Which pressure gives Cs2Ni3P2I2 (Fmm2) the wanted band gap

The question is at which pressure the band gap of Cs2Ni3P2I2 (Fmm2) reaches 1.22 eV, within 0.01 eV. I answered it with WC calculations in GPAW. All geometries come from an earlier relaxation with PBEsol. The set of possible settings is fixed: 0, 0.5, 1 and 2 GPa.

The first run is at 0 GPa and gives 1.27 eV. The opening run was at the limit of the settings and gave too high a value. All other settings are therefore on the same side, and 1 GPa came next. It returned 1.22 eV. That meets the target within the tolerance, and the search ends there.